Which of 12 crystals of three elements has a minimum direct gap of 2.0 eV, within 0.1 eV? The minimum direct gap is calculated with PW91 in FLEUR, one candidate at a time. These calculations use geometries relaxed earlier with PBEsol.

The table gives the mean atomic mass of every candidate, already known before the search.

```
candidate         structure  mean atomic mass (u)
GaAlAs2                P3m1                  61.6
LuAl3O6                  R3                  35.2
GaInN2                 R-3m                  53.1
BaSnO3     cubic perovskite                  60.8
SrTiO3               P4/mbm                  36.7
Al2BAs3                P3m1                  48.3
Pb2SeS                 R-3m                 131.4
TiSiO4                 Cmmm                  23.3
HfSiC2               P6_3mc                  57.6
Zn2TeSe                P3m1                  84.3
SrHCl              P6_3/mmc                  41.4
LiRhO2                 R-3m                  35.5
```

Guide for the search: among crystals of three elements, the mean atomic mass and the minimum direct gap have mostly moved in opposite directions in earlier results, a higher mean atomic mass going with a smaller minimum direct gap.

Run 1: GaAlAs2, with a minimum direct gap of 0.7 eV.

Going to a lower mean atomic mass because the value is too low: SrTiO3, mean atomic mass 36.7 u, result 2.0 eV.

This crystal meets the target of 2.0 eV. Search ended after two runs.